Calculations with PBEsol in VASP 6.6.1 are used to determine the biaxial strain in the (001) plane at which SiO2 (rutile) attains a minimum optical phonon frequency of 223 cm⁻¹, to within 1 cm⁻¹. The calculations, however, can be carried out only at the settings -1.5, 0, +1.5 and +3 %, and the answer must therefore be sought among these values.

We begin at -1.5 %, where the calculation gives 211 cm⁻¹.

Since the first run used a boundary setting and fell short of the target, there was no choice about the direction in which to proceed. The following run, with 0 %, gave 217 cm⁻¹.

Drawing a straight line through the last two points, one expects the target near +1.5 %. The run at +1.5 %, the nearest setting to this, yields 223 cm⁻¹.

With this value inside the tolerance, the search comes to an end.